For 12 crystals that contain sulfur, the density is calculated with PBE+D3(BJ) in VASP, candidate by candidate, until one reaches 6.240 g/cm³ within 0.100 g/cm³.

The table below gives the known mean atomic mass for every candidate.

```
candidate            mean atomic mass (u)
Ta2PdSe4S2 (C2/m)                   94.26
Sn4TeSe2S5 (Pm)                     76.72
WSnSeS3 (Pm)                        79.62
Hf2TiSnSe4S4 (Cm)                   80.64
PdSO (R3m)                          51.49
TaWS4 (R3m)                         82.17
ReMo3S8 (Pmm2)                      60.88
W4Te3S5 (P3m1)                     106.54
NbGaSe2S2 (P3m1)                    64.12
TaReW2S8 (P-6m2)                    82.61
W2Sn2SeS7 (Pm)                      75.71
Ga2In2TeSeS2 (P31m)                 79.97
```

Among crystals that contain sulfur, a higher mean atomic mass mostly goes with a higher density, according to earlier results. This guides the choice of candidates.

For Ta2PdSe4S2, the first candidate, the result is 7.607 g/cm³. Too high. The next candidate, WSnSeS3, has a lower mean atomic mass of 79.62 u and gives 6.250 g/cm³. That is within the tolerance, which ends the search with this crystal.